Our target is a lattice thermal conductivity at 300 K of 5.7 W/(m K), with a tolerance of 0.4 W/(m K). The candidates are 11 crystals that contain tellurium. We compute their lattice thermal conductivities at 300 K one by one with PBEsol in the unnamed code. The table below gives the known mean atomic mass of every candidate.

```
candidate,structure,mean atomic mass (u)
ZnBeTe2,Pmc2_1,82.4
CdCu2GeTe4,I-42m,102.8
HgCdTe2,P3m1,142.1
Hg3Te2Se,Imm2,156.0
Hg6Te3Se2S,P3m1,148.0
Zn3CdTe4,Pmm2,102.4
Cd3TeS2,P3m1,88.2
ZnCu2GeTe4,I-42m,96.9
ZnCdTe2,Pmn2_1,108.2
HgCdTe2,Pmc2_1,142.1
ZnCdHgTe3,Imm2,126.9
```

Earlier results for crystals that contain tellurium show a trend. Those with a higher mean atomic mass mostly have a lower lattice thermal conductivity at 300 K. We use this to guide the choice.

1. The search begins with Zn3CdTe4, which gives 7.5 W/(m K).
2. The last result lies above the target. We pick ZnCdTe2, since its mean atomic mass of 108.2 u is higher. Its result is 4.6 W/(m K).
3. A straight line through the last two results puts the target at a mean atomic mass of about 106.0 u. Of the remaining crystals, CdCu2GeTe4 comes nearest, with 102.8 u. It gives 5.7 W/(m K).

This is within the tolerance. So this crystal is the one we were looking for.